A crystal with a set volume per atom among crystals of space group Cmcm

Goal: find among 9 crystals of space group Cmcm one with a volume per atom of 14.1 Å³ within 0.4 Å³. Candidates are calculated one after another using PBEsol in the unnamed plane-wave code. Each candidate's mean atomic mass is known in advance:

```json
[
  {"candidate": "YbAl2Ni", "mean atomic mass (u)": 71},
  {"candidate": "TiSi2", "mean atomic mass (u)": 35},
  {"candidate": "ZrSi2", "mean atomic mass (u)": 49},
  {"candidate": "HfSi2", "mean atomic mass (u)": 78},
  {"candidate": "Ge", "mean atomic mass (u)": 73},
  {"candidate": "ScAl", "mean atomic mass (u)": 36},
  {"candidate": "BaPdS2", "mean atomic mass (u)": 77},
  {"candidate": "Tl", "mean atomic mass (u)": 204},
  {"candidate": "Cr3C2", "mean atomic mass (u)": 36}
]
```

Guide for this search: among crystals of space group Cmcm, those with a higher mean atomic mass mostly have a larger volume per atom. This comes from earlier results.

Starting candidate: BaPdS2, with 24.7 Å³. The value is too high, so the search moves to a lower mean atomic mass. TiSi2 has 35 u, and its result is 13.9 Å³. With 13.9 Å³, TiSi2 meets the target. Two runs were needed.